## Effective electron mass across crystals that contain zirconium and the search for a target value

The task is to pick out, from 12 crystals that contain zirconium, a crystal whose effective electron mass is 0.660 mₑ within 0.030 mₑ. Each candidate is calculated in turn with PBE, using SIESTA 5.4.2. From earlier calculations, the band gap of each candidate is already known. Here they are:

```
candidate                  band gap (eV)
ZrSiGeO6 (P2)                       4.31
BaZrAl2O6 (I-42m)                   2.99
Ba3ZrTi2O9 (Cmm2)                   2.08
Ba3Zr2S7 (I4/mmm)                   0.41
SrZrHfPbO6 (F-43m)                  2.94
ZrHf2TiO8 (P2)                      2.96
Zr3HfS8 (Pmm2)                      0.81
ZrHf2GeO8 (P2)                      3.41
ZrSi2SnO8 (I-4m2)                   2.33
CaZrO3 (cubic perovskite)           3.21
ZrGeO4 (P-4m2)                      0.84
Sr2ZrSnO6 (P4mm)                    2.21
```

In earlier results for crystals that contain zirconium, the ones with a larger band gap were mostly also the ones with a larger effective electron mass, and that guided the order of the search.

The first candidate was Ba3Zr2S7, with an effective electron mass of 0.248 mₑ. Too low, so the search moved to a larger band gap. The next candidate, ZrGeO4 with 0.84 eV, gave 0.250 mₑ. The value is too low, so the next choice was Ba3ZrTi2O9, whose band gap is larger at 2.08 eV. It came out at 0.651 mₑ. That matches the target of 0.660 mₑ within the tolerance, so this is the crystal I was looking for. It took three runs to find it.